Searching crystals of space group Cmmm for a given Fermi velocity

Task: among 9 crystals of space group Cmmm, identify one whose Fermi velocity is 3.14 ×10⁵ m/s to within 0.30 ×10⁵ m/s. The Fermi velocity is obtained with LDA calculations in GPAW, one crystal at a time. Structural relaxation had been carried out beforehand with r2SCAN. The table gives the known mean atomic mass of each candidate.

```
candidate  mean atomic mass (u)
ZnAu3                    164.07
AgIr                     150.05
VW3                      150.62
Ba3Ni                    117.67
CuAu3                    163.61
NbMo                      94.43
TaNb                     136.93
AgAu3                    174.69
NbW                      138.37
```

Earlier results suggest that, for crystals of space group Cmmm, a higher mean atomic mass usually comes with a higher Fermi velocity, so we choose accordingly.

First, TaNb: 5.23 ×10⁵ m/s.

The result is too high, so a crystal with a lower mean atomic mass comes next: Ba3Ni, with a mean atomic mass of 117.67 u. It gives 3.02 ×10⁵ m/s.

This crystal therefore meets the requirement, which ends the search.